Selecting from crystals that contain nitrogen by effective electron mass

Among 13 crystals that contain nitrogen, I searched for one whose effective electron mass is 0.185 mₑ to within 0.030 mₑ. Each candidate was calculated separately with r2SCAN+D3(BJ) in VASP.

I start from the minimum direct gap of the candidates, which earlier calculations have already determined. The values are listed below.

```
candidate,structure,minimum direct gap (eV)
GaBAsN,Amm2,1.97
SnH4N2F2,C2/m,3.88
GaB3As2N2,Imm2,1.36
Au2C2SN2O,Pm,2.18
MgGeN2,P3m1,0.63
ZnSnN2,P2_1/c,0.50
AuC2N3,Cmcm,2.47
FeSn2C6N6,P-3,3.90
InB4As2N3,Cm,1.12
GaBN2,P-6m2,2.08
Ag2C2SN2O,Pm,2.68
GaBN2,Pmm2,2.35
GaB5P3N3,Amm2,0.80
```

I guide the choice by a trend seen in earlier results for crystals that contain nitrogen: those with a larger minimum direct gap mostly have a larger effective electron mass. I began with ZnSnN2, whose effective electron mass I calculated as 0.075 mₑ. To bring the value up, I picked GaB5P3N3, with a larger minimum direct gap (0.80 eV), and got 0.227 mₑ. By a linear estimate from the last two results, the target corresponds to a minimum direct gap near 0.72 eV. The closest candidate left is MgGeN2, at 0.63 eV. It gave 0.167 mₑ. This is the crystal the search was meant to find, and no further candidates need checking.